Which of the crystals that contain antimony has the wanted effective electron mass

The task is to find, among 13 crystals that contain antimony, a crystal with an effective electron mass of 0.420 mₑ, to within 0.020 mₑ. Each candidate is calculated separately with r2SCAN+D3(BJ) in VASP.

Earlier calculations give the minimum direct gap for every candidate. These values are collected in the following table.

| candidate | structure | minimum direct gap (eV) |
|---|---|---|
| Bi2Sb4Te3Se6 | C2/m | 0.63 |
| BiSbSe3 | Cm | 0.40 |
| Sb6Te4Se4S | Cm | 0.37 |
| SbSCl | Pnma | 2.06 |
| Al3SbAs2 | P3m1 | 0.83 |
| SbI3Cl8 | P-1 | 1.47 |
| Sb2S2O | C2/m | 1.48 |
| Sc3SbTe4Se2 | Pm | 0.83 |
| Al3GaSb2P2 | P-4m2 | 1.07 |
| ScBiSb2Te6 | R3m | 0.76 |
| AgSbP2Se6 | C2 | 1.39 |
| Sb2S3 | Pnma | 1.59 |
| Sb4Se3S3 | P2_1/m | 1.19 |

Within crystals that contain antimony, earlier results show that the effective electron mass is mostly larger when the minimum direct gap is larger. Candidates are chosen with this in mind.

We start with SbSCl and obtain an effective electron mass of 0.658 mₑ. This is too high, so the next candidate has a smaller minimum direct gap: Sb2S3, with 1.59 eV. It gives 0.415 mₑ. With this result the target of 0.420 mₑ is met, and the search among the crystals is complete.